### GaInAsP (Cm): strain along [001] under uniaxial stress required for a given band gap

Objective: a band gap of 0.815 eV ± 0.010 eV for GaInAsP (Cm), reached by adjusting the strain along [001] under uniaxial stress. Method: LAK, run in VASP 6.6.1. Prior to these calculations, all structures had been relaxed with r2SCAN. Runs can only be made at the following settings: 0, +1, +2 and +3 %.

Starting at +1 %, the result is 0.896 eV.

The value exceeds the target. To establish which way to go, a run at +2 % follows. It gives 0.820 eV. This is within tolerance of the target, and the search ends.